Picking one of the crystals with the rock-salt structure to match a maximum atomic spin moment

Target: maximum atomic spin moment equal to 3.5 μB within 0.2 μB, among 8 crystals with the rock-salt structure. Method LDA, code VASP, one candidate per run.

For reference, here is the volume per atom of every candidate, taken from earlier calculations:

| candidate | volume per atom (Å³) |
|---|---|
| SmBi | 32.1 |
| CrC | 8.0 |
| CeTe | 29.7 |
| MnSe | 16.5 |
| CoO | 8.4 |
| FeO | 9.1 |
| DyAs | 22.8 |
| SmTe | 30.8 |

Previous results for crystals with the rock-salt structure say that a larger volume per atom mostly means a larger maximum atomic spin moment, at least within this group. The search relies on that. The first run, for SmTe, gives 5.5 μB. That is above target. Next is MnSe, with a smaller volume per atom of 16.5 Å³. Result: 3.5 μB. This crystal meets the target within the tolerance. Total: two runs.